This search finds the share of Pb replaced by Sn that gives Pb2TeSe (P4/mmm) a density of 6.59 g/cm³, within 0.09 g/cm³. Each run is a PBE calculation in GPAW. Only the settings 0, 25, 50, 75 and 100 % can be computed.

Run one, at 100 %: 6.09 g/cm³.

Since the first run sat at the edge of the available settings and fell short of the target, the search can move in one direction only. 50 % comes next and yields 7.00 g/cm³.

A straight line through the last two runs reaches the target at about 73 %. The nearest available setting, 75 %, gives 6.56 g/cm³.

The value falls within the tolerance, and no further runs are needed.